## A target Debye temperature among crystals of three elements

We seek, among 13 crystals of three elements, a crystal whose Debye temperature equals 598 K to within 20 K. Each candidate is computed in turn with LDA in the unnamed code.

For every candidate, mean atomic mass is known in advance:

\begin{tabular}{lrr}
\hline
candidate & structure & mean atomic mass (u) \\
\hline
Na2BrCl & R-3m & 40 \\
V4N3O & Pm-3m & 33 \\
Li8GeO6 & P6\_3cm & 15 \\
LaCo2Ge & R-3m & 82 \\
ZnIn2O4 & spinel & 51 \\
BiPS4 & I-4 & 61 \\
ZnCdO2 & P3m1 & 52 \\
Mn3Ge2Sn & P6/mmm & 71 \\
ZnCdTe2 & P-4m2 & 108 \\
WMo2Sn6 & C222 & 121 \\
Si7Ge8Sn & F-43m & 56 \\
Li8SnO6 & P6\_3cm & 18 \\
YPdSn & half-Heusler & 105 \\
\hline
\end{tabular}

Guided by earlier results for crystals of three elements, in which a higher mean atomic mass mostly accompanies a lower Debye temperature, the search picks candidates accordingly.

1. The calculation for YPdSn comes first and returns 235 K.
2. Next is Na2BrCl, whose mean atomic mass of 40 u is lower. Its result is 270 K.
3. Since the value is too low, Li8GeO6 is tried next, having a lower mean atomic mass of 15 u. It yields 724 K.
4. Following a straight line through the last two results points to a mean atomic mass of roughly 22 u. The nearest candidate, Li8SnO6 with 18 u, gives 596 K.

The result matches the target of 598 K, so this crystal is the one sought.